Using PBEsol in VASP 6.6.1, I look for the share of Sb replaced by P at which GaAlSb2 (Cm) reaches a lattice parameter a of 7.0086 Å, within 0.0400 Å. Runs are available at 0, 25, 50, 75 and 100 % and at no other settings.

At 25 %, the result is 7.3094 Å. That is too high, and one run does not show which way to go, so I try 0 %. It gives 7.5146 Å. The linear estimate from the last two runs is about 62 %. I run the closest setting, 50 %, and get 7.1035 Å. Since the last step helped but did not suffice, I go further, to 100 %, and obtain 6.6768 Å. The target lies between the results at 50 % and 100 %, so I run 75 %, between them. It gives 6.8869 Å. The search ends without a match. Results for 50 % and 75 %, adjacent settings, fall on either side of 7.0086 Å, and both are outside the tolerance. 50 % comes closest at 7.1035 Å. Interpolating linearly between them, I estimate the target setting at about 61 %.